I wanted to find the biaxial strain in the (001) plane at which the density of BaSn2PbO6 (Amm2) reaches 7.863 g/cm³, within 0.020 g/cm³, using PBE calculations in Quantum ESPRESSO. My runs are restricted to a fixed set of settings, namely -1.6, -0.8, 0, +0.8 and +1.6 %.

I started at 0 % and obtained 7.784 g/cm³. The last value was too low. Because stretching a crystal usually lowers its density, I chose -1.6 % for the next run, and it gave 7.954 g/cm³. A straight line through the last two runs reaches the target at about -0.74 %. The nearest available setting is -0.8 %, which gave 7.869 g/cm³. The result lies within the tolerance of the target, so no further runs are needed.